Which share of Ni replaced by Pt gives NiO2 (P-3m1) a volume per atom of 11.3 Å³, within 0.1 Å³? Calculations with rev-vdW-DF2 in VASP will tell us. Our options for the calculation are 0, 25, 50, 75 and 100 %. Any answer has to be one of these.

At 25 %, the first calculation comes out at 10.4 Å³.

Lower than we want. A single run can't show the direction, so we take 0 % next and get 9.8 Å³.

Wrong direction. The next run is on the other side, at 50 %, which gives 10.9 Å³.

Drawing a straight line through these two points, the target falls at roughly 68 %. We go to 75 %, the closest setting we can use, and get 11.3 Å³.

So we are within the tolerance of the target and can stop here.